Finding the biaxial strain in the (0001) plane that gives AlCuO2 (P6_3/mmc) a chosen density

Calculations with PBE, run in the unnamed plane-wave code, can tell us at which biaxial strain in the (0001) plane the density of AlCuO2 (P6_3/mmc) comes to 5.009 g/cm³, within a tolerance of 0.020 g/cm³. The calculations can only be carried out at a fixed set of settings, namely -3.6, -2.4, -1.2 and 0 %.

We begin at 0 %, which gives 4.964 g/cm³.

The value so far is too low. Since stretching a crystal usually lowers its density, the next setting to try is −2.4 %, on the side this points to. It gives 5.173 g/cm³.

One of the runs at −2.4 % and 0 % is above the target and the other below it. A run at −1.2 %, in between, gives 5.067 g/cm³.

No available setting hits the target. The neighbouring settings −1.2 % and 0 % bracket 5.009 g/cm³, yet both results miss it by more than the tolerance allows. The nearest is 0 %, which gives 4.964 g/cm³, and a linear estimate between them places the target at roughly −0.5 %.

Here are the same runs again, set out in a table in the sequence in which they were done.

| strain (%) | density (g/cm³) |
|---|---|
| 0 | 4.964 |
| −2.4 | 5.173 |
| −1.2 | 5.067 |